Selecting from crystals of space group P-3m1 by band gap

We searched 9 crystals of space group P-3m1 for one with a band gap of 5.37 eV, within 0.09 eV. Each candidate was calculated in turn with r2SCAN in Quantum ESPRESSO. All structures were first relaxed with r2SCAN+D3(BJ).

Below, the candidates are listed with their known mean atomic mass.

| candidate | mean atomic mass (u) |
|---|---|
| MgH2O2 | 12 |
| YBr | 84 |
| YCl | 62 |
| ReMoS4 | 68 |
| SiH | 15 |
| ZrTiS4 | 45 |
| YI | 108 |
| ZrHf2S6 | 71 |
| ZrTi2S6 | 42 |

The choice of candidates followed a trend from earlier results for crystals of space group P-3m1. In these, the band gap mostly falls as the mean atomic mass rises.

YBr was calculated first. It gives 0.00 eV.

The value is too low. The next candidate, MgH2O2, has a lower mean atomic mass of 12 u and gives 5.32 eV.

This is the crystal that was sought.